At which share of Na replaced by Li does the formation energy of Na6ZnGa2 (C2/m) come to -0.0080 eV/atom, within 0.0070 eV/atom? This is answered by PBEsol calculations carried out in GPAW 26.7.0. Results can be obtained at 0, 33.3, 50, 83.3 and 100 % and at no intermediate or additional settings.

The calculation at 83.3 % yields -0.1161 eV/atom. The value is too low. To find which way to go, a run at 33.3 % is made, giving -0.0067 eV/atom. This result lies within the tolerance of the target value, so no further runs were made.